Dependence of the band gap of BAs (zinc blende) on pressure

Problem: find the pressure at which the band gap of BAs (zinc blende) reaches 1.009 eV within 0.005 eV. The band gap is calculated with PBEsol in GPAW 26.7.0. The set of permitted settings is restricted to 0, 4, 8, 12 and 16 GPa.

At 0 GPa the calculation yields 1.083 eV. With 8 GPa, the next run gives 1.031 eV. This setting was chosen because the first run, made at the outermost available setting, gave a value above the target, which leaves settings on one side only. Assuming a straight line through the last two results, the target lies near 11.4 GPa. The run is made at the closest available setting, 12 GPa, and gives 1.008 eV. The tolerance is met, and no further runs are needed. The search took three runs.